# Log: density of Si (diamond) as a function of share of Si replaced by Ge

I am searching for the share of Si replaced by Ge that brings the density of Si (diamond) to 4.4 g/cm³, within 0.1 g/cm³. Each run is a SevenNet-l3i5 calculation in SevenNet 0.13.0. For this, I am restricted to runs at 0, 25, 50, 75 and 100 %.

I started at 50 % and got 3.8 g/cm³. The value is below the target. To find out which way to move, I ran 75 %, which gives 4.5 g/cm³. This one is within tolerance: 4.5 g/cm³ at 75 %, after two runs.